**Choosing a crystal with a set band gap from a group of crystals that contain oxygen**

The question was which of 11 crystals that contain oxygen would reach a band gap of 3.682 eV, to within 0.200 eV. To answer it, the band gap was calculated for one candidate after another with LDA, using GPAW 26.7.0.

The table below lists the formation energy of each candidate, taken from earlier calculations.

```json
[
  {"candidate": "Ba2HfTiO6", "structure": "Pmm2", "formation energy (eV/atom)": -3.587},
  {"candidate": "BaSrTiSnO6", "structure": "F-43m", "formation energy (eV/atom)": -3.042},
  {"candidate": "CdO", "structure": "zinc blende", "formation energy (eV/atom)": -1.169},
  {"candidate": "Mg2HfTiO6", "structure": "R3", "formation energy (eV/atom)": -3.396},
  {"candidate": "BaHf2PbO6", "structure": "Amm2", "formation energy (eV/atom)": -3.265},
  {"candidate": "V2ZnCdO7", "structure": "C2", "formation energy (eV/atom)": -2.247},
  {"candidate": "Hg4TeO7", "structure": "F-43m", "formation energy (eV/atom)": -0.592},
  {"candidate": "Zr3HfO8", "structure": "C222", "formation energy (eV/atom)": -3.818},
  {"candidate": "LiTaO3", "structure": "P4/mbm", "formation energy (eV/atom)": -2.940},
  {"candidate": "KLaTi2O6", "structure": "Fm-3m", "formation energy (eV/atom)": -3.380},
  {"candidate": "ZrGeO4", "structure": "P-4m2", "formation energy (eV/atom)": -2.709}
]
```

Earlier results for crystals that contain oxygen showed that those with a higher formation energy mostly had a smaller band gap, and this was used to guide the choice of candidates.

The first calculation was for BaSrTiSnO6, and the result was 3.188 eV.

This was too low, so a crystal with a lower formation energy was chosen next: Mg2HfTiO6, whose formation energy was -3.396 eV/atom. It gave 3.852 eV.

This identified the crystal that had been sought, so no more candidates were checked.